Pressure and the lattice parameter c of Zn4CdTe5 (I-4m2)

Calculations with PET-OMat-S in UPET 0.3.1 show at which pressure the lattice parameter c of Zn4CdTe5 (I-4m2) comes to 30.61 Å, within 0.06 Å. We can compute results at 0, 2, 4 and 6 GPa, and at no other setting.

The search begins at 0 GPa, with a result of 31.44 Å. A value that is too high calls for a change of setting. Since pressure usually shortens the lattice parameters, the change went toward 2 GPa. This gave 31.00 Å. A straight line through the last two runs reaches the target at about 3.8 GPa. The nearest available setting is 4 GPa. It gives 30.64 Å. This matches the target within the tolerance, so the search ends after three runs.